Aim: the thickness of a hydrogen-capped film with (111) faces that brings the minimum direct gap of Si (diamond) to 1.94 eV, within 0.01 eV. Method: r2SCAN in VASP. For the structures, I used those obtained earlier by relaxation with PBE. The protocol allows runs at 9.5, 12.6, 15.8 and 18.9 Å and at no other settings.

The first run, at 12.6 Å, gives 2.00 eV. With the value above the target and only one run done, I probe at 9.5 Å. The result is 2.09 eV.

I reverse the direction and run at 15.8 Å. It yields 1.94 eV. The target of 1.94 eV is reached at 15.8 Å, with 1.94 eV. This concludes the search after three runs.